Calculations with r2SCAN+D3(BJ)-ATM in the unnamed code were used to find the pressure that brings the lattice parameter a of ZnS (P6_3mc) to 3.796 Å within 0.003 Å. Within this data set, the setting takes the values 0, 1.5, 3 and 4.5 GPa only.

At 3 GPa, the first calculation yields 3.752 Å.

Because pressure usually shortens the lattice parameters and the present value is too low, setting 0 GPa was taken next. It gave 3.796 Å.

With this result inside the tolerance, the search is complete. It required two runs.